At what biaxial strain in the (0001) plane does the minimum direct gap of ZnBeTeSe (P3m1) reach 1.33 eV, to within 0.01 eV? We answer this with PBEsol calculations in GPAW with local orbitals. Calculations are available only at -1.5, -0.75, 0, +0.75 and +1.5 %, so the answer has to be one of these settings.

We begin at 0 % and obtain 1.38 eV.

We are above the target, but one result is not enough to fix the direction. A run at +0.75 % gives 1.33 eV. We have thus reached 1.33 eV within the tolerance, and the search finishes here.